The question is at which pressure the density of LiAgSn2 (P-3m1) reaches 6.197 g/cm³, within 0.020 g/cm³. I answered it with PBE calculations in SIESTA. The calculations can only be done at 0, 0.5, 1 and 2 GPa. Any answer has to come from that set.

I started at 2 GPa and got 6.555 g/cm³. The value so far is too high. Since pressure raises the density, the next setting to try is 0.5 GPa, which gave 6.273 g/cm³.

A straight line through the last two runs hits the target at about 0.10 GPa. The nearest setting available is 0 GPa, which gives 6.187 g/cm³. That sits within the tolerance of the target, so no further runs are needed. Total: three runs.